Searching crystals that contain barium for the desired transverse speed of sound

This section follows a search through 15 crystals that contain barium for a transverse speed of sound of 3.746 km/s, with a tolerance of 0.100 km/s, where each candidate was calculated in turn with PET-OMat-S in UPET 0.3.1.

The following table gives the known mean atomic mass of each candidate.

```
candidate      structure  mean atomic mass (u)
Ba2NbFeO6         P4/mmm                    52
Ba2MnMoO6          Fm-3m                    52
BaGa2B2           I4/mmm                    60
Ba2MnHgO4         P4/mmm                    74
Ba2MnWO6           Fm-3m                    61
CsBaSb4               Pm                   126
BaGa4Au3          P4/mmm                   126
Ba4Y2ScGaSe10         Cm                    91
BaSr2Fe3O9         P-3m1                    42
Ba4SeS3            Pm-3m                    91
BaSiBH              P3m1                    44
BaSrVSbO6          F-43m                    49
Ba2Sr2TeSe3       P4/mmm                   102
Ba4Y2ScAlSe10         Cm                    88
BaGa3Cu             I4mm                    82
```

Earlier results for crystals that contain barium show that those with a higher mean atomic mass mostly have a lower transverse speed of sound, and this guided the choice of candidates.

BaSiBH is taken first, and its transverse speed of sound comes to 3.484 km/s. Being too low, the result leads to BaSr2Fe3O9, a candidate with a lower mean atomic mass of 42 u. Its calculation gives 3.812 km/s. The value is close enough to 3.746 km/s to identify this crystal as the one sought, after two runs.